We sought the pressure at which the lattice parameter c of ZnCd3Te3Se (R3m) reaches 42.886 Å to within 0.020 Å, using LDA calculations in SIESTA. Runs are available at 0, 0.5, 1 and 1.5 GPa and at no other settings.

We began at 1 GPa, which yielded 43.003 Å.

The next setting, 1.5 GPa, was selected on physical grounds: the value so far was too high, and pressure usually shortens the lattice parameters. This run gave 42.886 Å. With this value inside the tolerance, the search was concluded.